# Determination of the biaxial strain in the (0001) plane that sets the density of Si3Sn (P3m1)

Question: at which biaxial strain in the (0001) plane does the density of Si3Sn (P3m1) reach 3.57 g/cm³, within 0.01 g/cm³? Calculations with PBE in VASP 6.6.1 are used to answer it. Only the settings -1.6, -0.8, 0, +0.8 and +1.6 % are accessible to the calculations.

At 0 %, the first calculation yields 3.52 g/cm³.

With the result too low, the search turns to the side indicated by physics: stretching a crystal usually lowers its density. Accordingly, -1.6 % is run next and returns 3.61 g/cm³.

A straight line through the two latest results gives about -0.89 %. The nearest setting that can be used is -0.8 %. It gives 3.57 g/cm³.

This is within the tolerance of the target, and the search stops after three runs.

Below, the complete sequence of runs is given as a table, from first to last.

| strain (%) | density (g/cm³) |
|---|---|
| 0 | 3.52 |
| -1.6 | 3.61 |
| -0.8 | 3.57 |